Among 10 crystals of three elements, the aim was a minimum direct gap of 2.785 eV to within 0.100 eV. Each candidate was calculated in turn with LDA in SIESTA. All structures had first been relaxed with r2SCAN.

For guidance, the mean atomic mass was already available for every candidate, as listed.

```
candidate  structure  mean atomic mass (u)
Ge2SnN4          R3m                    46
NiCO3           R-3c                    24
ZrTiO4        Pmc2_1                    34
Ca3MgO4         Pmmm                    26
YAl2N3          C2/c                    31
Al3InP4        P-4m2                    40
Cd2SeS            Cm                    84
Na2SeO4         Cmcm                    27
Rb2PtI6        Fm-3m                   125
YGa2N3          C2/c                    45
```

For crystals of three elements, a higher mean atomic mass had mostly come with a smaller minimum direct gap in earlier results, so the search followed that trend. The first candidate was Ca3MgO4, with a minimum direct gap of 3.812 eV. Since the result was too high, we chose Ge2SnN4, with a higher mean atomic mass of 46 u. It gave 1.037 eV. A straight line through the last two results put the target at a mean atomic mass of about 33 u. Of those left, ZrTiO4 came nearest, at 34 u, and gave 3.021 eV. The result was above the target, so Al3InP4 came next, at a higher mean atomic mass of 40 u. It gave 1.461 eV. The search ended without a match. Going by the results so far and the rule that guided the search, the wanted crystal should have had a mean atomic mass between 34 u and 40 u, but none of the untried candidates fell in that range. The closest result was that of ZrTiO4, at 3.021 eV.